# Which share of In replaced by Al gives the target density for In4SbAs2P (Cmmm)

The question was at which share of In replaced by Al the density of In4SbAs2P (Cmmm) reached 4.6 g/cm³, within 0.1 g/cm³. I answered it with calculations using PBEsol in the unnamed code. The calculations could only be run at 0, 25, 50, 75 and 100 %.

Starting at 75 %, I got 5.2 g/cm³. Too high, and one point was not enough to know the direction. A second run at 25 % gave 6.3 g/cm³. The step had been in the wrong direction, so I turned around and ran 100 % on the other side. That gave 4.6 g/cm³. The result was within the tolerance, which ended the search after three runs.